Finding the biaxial strain in the (0001) plane that gives MgZn2SeS2 (P3m1) a set volume per atom

Which biaxial strain in the (0001) plane gives MgZn2SeS2 (P3m1) a volume per atom of 21.374 Å³, within 0.030 Å³? Each run is a PBEsol calculation in VASP 6.6.1. The available settings are -1, -0.5, 0, +0.5 and +1 %, and no runs can be made at other values.

The first run, at -1 %, gives 21.106 Å³. The last result is too low, and stretching a crystal usually gives it more volume. The next run therefore uses -0.5 % and gives 21.245 Å³.

A straight line through the last two runs reaches the target at about -0.04 %. Nearest available setting: 0 %, giving 21.383 Å³. This is within the tolerance, so the search ends.

The full set of runs follows, in order of execution.

| strain (%) | volume per atom (Å³) |
|---|---|
| -1 | 21.106 |
| -0.5 | 21.245 |
| 0 | 21.383 |